Among 12 films with (100) faces, we look for an ionisation energy of 4.695 eV with a tolerance of 0.100 eV. The ionisation energy of each candidate is calculated with PBE in GPAW, one at a time.

From earlier calculations, the mean nearest-neighbour distance of every candidate is already known:

| candidate | crystal structure | film | mean nearest-neighbour distance (Å) |
|---|---|---|---|
| CuAgAs2Te2(100) | Pmn2_1 | 6.5 Å | 2.530 |
| K4NaCl5(100) | C2/m | 19.1 Å | 2.994 |
| Ga2AsP(100) | Pmn2_1 | 5.9 Å | 2.410 |
| TeO3(100) | Pnma | 5.3 Å | 1.867 |
| GeSnO4(100) | P-42_1m | 7.0 Å | 1.912 |
| In3AsP2(100) | I-4m2 | 6.4 Å | 2.583 |
| MgZnTe2(100) | Pmn2_1 | 8.9 Å | 2.662 |
| Sr2HfSnO6(100) | I4/m | 11.5 Å | 2.137 |
| TiBrCl(100) | P4/nmm | 9.2 Å | 2.622 |
| ZnCd4Te5(100) | Imm2 | 4.6 Å | 2.709 |
| Al2O3(100) | C2/m | 11.6 Å | 1.807 |
| ZnGeN2(100) | Pna2_1 | 11.0 Å | 1.877 |

Earlier results for films with (100) faces show that those with a larger mean nearest-neighbour distance mostly have a lower ionisation energy. This rule guides the choice of the next candidate.

First, ZnCd4Te5(100) is calculated. The result is an ionisation energy of 5.424 eV.

The result is above the target. The next choice is a crystal with a larger mean nearest-neighbour distance: K4NaCl5(100), at 2.994 Å. It gives 4.792 eV.

This result is within the tolerance, so this is the crystal being sought.